**A target formation energy among crystals of three elements**

Among 14 crystals of three elements, which one has a formation energy of -0.18 eV/atom? The tolerance is 0.04 eV/atom. Candidates are calculated one after another with LDA in CP2K.

The following table gives the mean atomic mass of all candidates. These values were available before the search.

| candidate | mean atomic mass (u) |
|---|---|
| Zn6Te5Se (C2/m) | 92.4 |
| SiGe5N8 (I-4) | 35.9 |
| LaTi2O6 (I-42m) | 36.7 |
| Ga3SbP2 (P3m1) | 65.5 |
| Mo2TeS3 (P-3m1) | 69.3 |
| Ti3MoSi4 (Pmmm) | 44.0 |
| ScB2C2 (P4/mbm) | 18.1 |
| CdAsP (I2_12_12_1) | 72.8 |
| Cd5TeS4 (I4/m) | 81.8 |
| Mg3Te2Se (Imm2) | 67.8 |
| Zn2SbI (P3m1) | 94.9 |
| BNO4 (I-4) | 14.8 |
| TiMoSi2 (P2_1/m) | 50.0 |
| Al4SbAs3 (P-43m) | 56.8 |

For crystals of three elements, earlier results link the mean atomic mass and the formation energy. Where the mean atomic mass is higher, the formation energy is mostly higher. This guides the selection.

Candidate one is Cd5TeS4. Its calculated formation energy is -0.49 eV/atom. Too low, so we move to a higher mean atomic mass. The candidate is Zn6Te5Se, at 92.4 u. The calculation yields -0.20 eV/atom. This crystal fulfils the target of -0.18 eV/atom. The search is complete.